Using HSE06 in VASP 6.6.1, we calculate the ionisation energy of 11 films that contain yttrium one by one until a value of 6.221 eV, within 0.100 eV, is found. Prior to these calculations, the structures were relaxed with PBEsol. Earlier calculations give the band gap for every candidate, as listed in the following table.

```
candidate           crystal structure                    film  band gap (eV)
YSc2AlN4(010)                      Cm                   7.9 Å            1.3
YSc2Cu3O6(11-20)                    –  10 Å, Y at the surface            2.8
Na2YBiS4(11-20)                     –   8 Å, Y at the surface            3.5
YAlO3(11-20)                     R-3c                  10.5 Å            5.7
YAl4N5(100)                      C2/m                  17.4 Å            1.1
Y2Al5In3N10(11-20)                  –   8 Å, Y at the surface            2.4
YInTeSe(11-20)                    R3m                   8.4 Å            1.3
YAl2InN4(11-20)                   R3m                   7.8 Å            1.7
YNbO4(010)                       P2/c                  10.8 Å            4.7
Ba2YNbO6(110)                       –   9 Å, O at the surface            3.6
YAl2N3(110)                    Cmc2_1                  15.0 Å            3.0
```

The choice of candidates follows a trend from earlier results for films that contain yttrium: a larger band gap mostly comes with a higher ionisation energy.

YAl2N3(110) is calculated first and gives an ionisation energy of 4.459 eV. Since the result falls short of the target, the next candidate has a larger band gap. This is YAlO3(11-20) (5.7 eV), which gives 7.653 eV. A straight line through the last two results puts the target at a band gap of about 4.5 eV. Of the remaining candidates, YNbO4(010) comes nearest (4.7 eV), and it gives 8.099 eV. The result for YNbO4(010) does not follow the expected trend and moves away from the target. The band gap is therefore not the sole influence, and further candidates are calculated. Being above the target, the result calls for a smaller band gap. The next candidate, Na2YBiS4(11-20) at 3.5 eV, gives 5.501 eV. The linear estimate from the last two results places the target near a band gap of 3.8 eV. The closest remaining candidate is Ba2YNbO6(110), at 3.6 eV, which yields 6.253 eV. It is the crystal that was looked for, and the search ends here.